In this example, the question is which of 12 crystals of two elements has a band gap of 3.80 eV, within 0.20 eV. We calculate the band gap for one candidate at a time, using r2SCAN+rVV10 in VASP. For the geometry, the structures were taken as relaxed earlier with PBEsol. Before starting, here is the mean atomic mass of each candidate, which is already known.

```
candidate	mean atomic mass (u)
NaSb (P2_1/c)	72.4
NbN (WC type)	53.5
SrO (rock salt)	51.8
InSb (Cmcm)	118.3
AuSb2 (Pa-3)	146.8
Li2S (antifluorite)	15.3
Y2O3 (P-3m1)	45.2
TiGe2 (Fddd)	64.4
GeO2 (Pbcn)	34.9
YbH2 (Pnma)	58.4
BN (wurtzite)	12.4
ZrN (NiAs type)	52.6
```

Since earlier results for crystals of two elements show that a higher mean atomic mass mostly comes with a smaller band gap, the mean atomic mass gives us a hint about where to look.

1. To start, we calculate InSb and obtain 0.00 eV.
2. Because the result is too low, we choose SrO, whose mean atomic mass of 51.8 u is lower. Its result is 3.70 eV.

That value is close enough to the target of 3.80 eV, and this crystal is the one the search was after. It took two runs.